Target: a band gap of 1.554 eV (within 0.006 eV) for AlIn3O6 (R3). The biaxial strain in the (11-20) plane is varied and each setting is calculated with PBEsol in SIESTA. Before these calculations, all structures had been relaxed with r2SCAN. The entries for this crystal cover 0, +0.5, +1 and +1.5 % and no other settings.

The search begins at +1 % with a result of 1.603 eV. The value lies above the target, and a probe at +1.5 % follows to find the direction. It returns 1.556 eV. This value is close enough to 1.554 eV, so no further runs are needed. Total: two runs.